Which of 12 crystals of space group Pm has an effective hole mass of 0.476 mₑ, to within 0.040 mₑ? To answer this, the effective hole mass is calculated candidate by candidate with r2SCAN, using VASP 6.6.1. The following table lists the band gap of each candidate, as known from earlier calculations.

| candidate | band gap (eV) |
|---|---|
| Al6Sb5P | 0.93 |
| AlGaInSb3 | 0.56 |
| LiAuH2S2 | 1.07 |
| Si3Ge2CN8 | 1.89 |
| MgCdSn2O4 | 0.83 |
| HfSiGe2O8 | 2.53 |
| Sc3GaN4 | 1.52 |
| AlGaB2N4 | 4.45 |
| AlIn5As5P | 0.49 |
| YSc3Al2N6 | 1.41 |
| ScAl2GaP4 | 1.82 |
| Al3GaSb3P | 0.73 |

For crystals of space group Pm, earlier results indicate that a larger band gap mostly comes with a larger effective hole mass, so the next candidate is picked accordingly.

The calculation for Al3GaSb3P, the first candidate, yields 0.230 mₑ.

The result is below the target, so we continue with YSc3Al2N6, a candidate with a larger band gap (1.41 eV), and obtain 0.498 mₑ.

With 0.498 mₑ, YSc3Al2N6 satisfies the target of 0.476 mₑ, and the search ends after two runs.